Which pressure gives NiAuSi4 (P4/mmm) the wanted volume per atom

I looked for the pressure that brings the volume per atom of NiAuSi4 (P4/mmm) to 15.79 Å³, within 0.04 Å³, using PBE in CP2K and trying one setting after another. I should add that I can only run the calculations at 0, 1.5, 3, 4.5 and 6 GPa and at nothing in between.

At 1.5 GPa, the first calculation came out at 15.61 Å³. Since the value was too low and pressure lowers the volume per atom, the sensible next step was 0 GPa. It gave 15.81 Å³. Since this lies within the tolerance, the search was complete after two runs. Interpolating between the runs, exactly 15.79 Å³ would be reached at about 0.15 GPa.